Screening crystals that contain selenium for a chosen elastic constant C11

Question: which of the 10 crystals that contain selenium has an elastic constant C11 of 21.7 GPa, within 5.0 GPa? I calculate the elastic constant C11 with r2SCAN in VASP 6.6.1, one candidate at a time.

Earlier calculations give the following volume per atom for the candidates:

```
candidate	structure	volume per atom (Å³)
Mg2AlCuSe4	I-42m	23.838
HfSe	NiAs type	19.097
Cs4SeS	R-3m	47.814
MoSeO	P4/nmm	15.620
Al4SeC2S	I-4	15.790
Pb6SeS5	P-3m1	27.112
ScCuSe2	R-3m	25.108
GaHgSbSe	R3m	29.174
InCuSe2	I-42d	24.578
Mg2InAgSe4	I-42m	27.088
```

In earlier results for crystals that contain selenium, volumes per atom and elastic constants C11 mostly move in opposite directions, a larger volume per atom with a lower elastic constant C11. That guides which candidate I try.

The first crystal I calculate is ScCuSe2, with an elastic constant C11 of 72.4 GPa. The result is too high. Next is Pb6SeS5, with a volume per atom of 27.112 Å³, which is larger. It gives 96.9 GPa. The result for Pb6SeS5 moved away from the target, against the rule of thumb, so volume per atom is not all that counts. I carry on. Since the value is too high, I pick Cs4SeS, whose volume per atom is larger at 47.814 Å³. Result: 20.9 GPa. It matches 21.7 GPa within the tolerance, so this is the crystal I wanted.